Search over share of Zn replaced by Cd for the target effective hole mass of MgZn3O4 (Cmc2_1)

This search looks for the share of Zn replaced by Cd at which the effective hole mass of MgZn3O4 (Cmc2_1) comes to 0.462 mₑ, within 0.020 mₑ, using PBEsol in SIESTA 5.4.2. We can run calculations only at 0, 16.7, 66.7, 83.3 and 100 %.

At 83.3 %, the first calculation yields 0.404 mₑ. This is too low, and one run does not show which way to move, so the second run goes to 16.7 %. It gives 0.663 mₑ. A linear estimate from the last two runs puts the target near 68 %. We run at 66.7 %, the closest available setting, and obtain 0.469 mₑ. This value falls within the tolerance, and the search concludes.